Runs with PBEsol in VASP 6.6.1 were carried out on Ni3Pt2 (C2/m) to find the share of Ni replaced by Pd that gives a density of 15.7 g/cm³, within 0.1 g/cm³. The runs are limited to 0, 33.3, 66.7 and 100 %, and no other settings can be calculated.

A first run was made at 100 %, giving 16.0 g/cm³.

The first run was made at an end of the available range, and the value obtained was too high. Only settings on one side therefore remain, and 66.7 % is used next. A value of 15.7 g/cm³ is obtained.

As the target is reached within the tolerance, the search is stopped. Two runs were made in all.